We have 13 crystals that contain indium. We want one with a Young's modulus of 64.63 GPa, give or take 6.00 GPa. Each candidate is calculated separately with MACE-MPA-0+D3(BJ) in MACE 0.3.16.

For each candidate, the mean nearest-neighbour distance has been calculated before. These values are collected below.

| candidate | structure | mean nearest-neighbour distance (Å) |
|---|---|---|
| Al2GaInSb4 | P-4m2 | 2.6785 |
| ScInO3 | Pmn2_1 | 2.1520 |
| Ga3InS4 | Cm | 2.3710 |
| ScAlIn2N4 | P-42m | 1.9985 |
| GaInCu2O4 | P-3m1 | 1.9151 |
| InSb | wurtzite | 2.8216 |
| Sc2AlInN4 | P2/m | 2.1710 |
| LuInSi2O7 | C2 | 1.7331 |
| Al5InAs3P3 | P1 | 2.3941 |
| Al2GaIn3N6 | P3m1 | 1.9974 |
| ZnAlInO4 | Imma | 1.9839 |
| LiInBiSb7Te14 | Pm | 2.9968 |
| InSiCN | P3m1 | 1.8973 |

The mean nearest-neighbour distance is a good guide here. For crystals that contain indium, earlier results show that a larger mean nearest-neighbour distance mostly means a lower Young's modulus. We choose candidates with this in mind.

We start with GaInCu2O4. The calculation gives 115.09 GPa. The result is above what we want. We turn to ScInO3, which has a larger mean nearest-neighbour distance of 2.1520 Å. Its calculation gives 142.65 GPa. The result for ScInO3 is a surprise. It lies further from the target, although the mean nearest-neighbour distance suggested otherwise. The mean nearest-neighbour distance is not the only factor. The search continues. As the result exceeds the target, we turn to a crystal with a larger mean nearest-neighbour distance, namely Al5InAs3P3 (2.3941 Å), which yields 100.20 GPa. A straight line through the last two results puts the target at a mean nearest-neighbour distance of about 2.5970 Å. Of the remaining candidates, Al2GaInSb4 comes nearest (2.6785 Å), and it gives 60.83 GPa. That is a match. The crystal meets the target of 64.63 GPa, and the search ends after four runs.